This page records a search for the pressure that brings the lattice parameter c of Na3LiZn2S4 (Imm2) to 11.1989 Å (tolerance 0.0700 Å), using PBEsol in GPAW 26.7.0. Runs are possible at 0, 5, 10 and 20 GPa and at no other settings.

I started at 0 GPa, which gives 11.8361 Å. The result so far is too high. Since pressure usually shortens the lattice parameters, I moved to 5 GPa, which gives 11.1912 Å. That is close enough to 11.1989 Å, so I ended the search here.